Determination of the strain along [100] under uniaxial stress that yields a prescribed minimum direct gap in SnSiO4 (Cmmm)

At which strain along [100] under uniaxial stress does the minimum direct gap of SnSiO4 (Cmmm) come to 3.795 eV, within 0.010 eV? This is determined below with G0W0@LDA in ABINIT. Prior to these calculations, the structures were relaxed with PBE. The settings considered here are restricted to -1, -0.5, 0, +0.5 and +1 %.

Starting at 0 %, the calculation gives 3.841 eV. The result exceeds the target. A second run, at -0.5 %, is needed to establish the direction, and it gives 3.891 eV. A linear estimate from the last two runs places the target near +0.46 %. The closest setting available is +0.5 %, and it yields 3.789 eV. This lies within the tolerance, and the search was concluded after three runs.